Suppose we need TiO2 (P4_2/mnm) with a density of 4.23 g/cm³, within 0.01 g/cm³. Which strain along [110] under uniaxial stress achieves this? Calculations with Buckingham in LAMMPS 22 Jul 2025 will tell. Calculations are available only at the following settings: 0, +1.5, +3 and +4.5 %.

A first calculation at 0 % returns 4.37 g/cm³. The value so far is too high. Because stretching a crystal usually lowers its density, the next setting should lie on the side this indicates, so we try +3 %. It gives 4.28 g/cm³. Fitting a straight line to the last two results puts the target at roughly +4.7 %. Running at +4.5 %, the nearest setting, gives 4.23 g/cm³. With this result inside the tolerance, the search ends after three runs.